The question addressed was at which biaxial strain in the (0001) plane the volume per atom of InN (wurtzite) attains 15.733 Å³, within 0.030 Å³. It was answered by PBEsol calculations performed with VASP 6.6.1. No runs can be carried out except at 0, +1.2, +2.4 and +3.6 %.

The starting point was 0 %, for which 15.498 Å³ was found.

So far the result is too low. It is known that stretching a crystal usually gives it more volume. Accordingly, +2.4 % is chosen as the next setting, and 15.932 Å³ is obtained.

According to a straight line through the last two runs, the target lies at about +1.3 %. The closest setting available, +1.2 %, gave 15.718 Å³.

The target of 15.733 Å³ is thus met within the tolerance, and the search is ended after three runs.

The complete sequence of runs is given in the following table.

```
strain (%),volume per atom (Å³)
0,15.498
2.4,15.932
1.2,15.718
```